**Finding the biaxial strain in the (100) plane at which GeSnTeSe (Pmc2_1) has the desired minimum direct gap**

This search concerns GeSnTeSe (Pmc2_1): which biaxial strain in the (100) plane brings its minimum direct gap to 0.914 eV, within 0.010 eV? Each run is a calculation with mBJ in VASP. The structures used were those relaxed previously with r2SCAN+rVV10, a separate method. Only the settings -2, -1, 0, +1 and +2 % are available for runs.

At 0 %, the first calculation yields 0.948 eV. The result exceeds the target. To find which way to go, a further run is made at +2 %, which gives 1.077 eV. Since the last step went in the wrong direction, −1 % is tried next. The result is 0.896 eV. No setting meets the tolerance. The target of 0.914 eV lies between the results for −1 % and 0 %, which are neighbouring settings, but neither result is close enough. The closer of the two is −1 %, with 0.896 eV. A straight line between the two results reaches the target at about −0.7 %.